Calculations with r2SCAN in VASP 6.6.1 were used to locate the number of layers at which the band gap of GaS (P6_3/mmc) came to 2.41 eV, within 0.04 eV. The crystal structures had been relaxed with PBE+D3(BJ) before these calculations. Only the settings 1, 2, 3 and 4 layers were available for the calculations.

A first calculation was performed at 1 layer and yielded 2.87 eV.

An extreme setting was used first, and its result was too high. This left settings on one side only. Of these, 3 layers was calculated next, with a result of 2.18 eV.

Since the target fell between the values obtained at 1 layer and 3 layers, an intermediate run at 2 layers followed and yielded 2.40 eV.

This met the target of 2.41 eV within the tolerance, completing the search after three runs.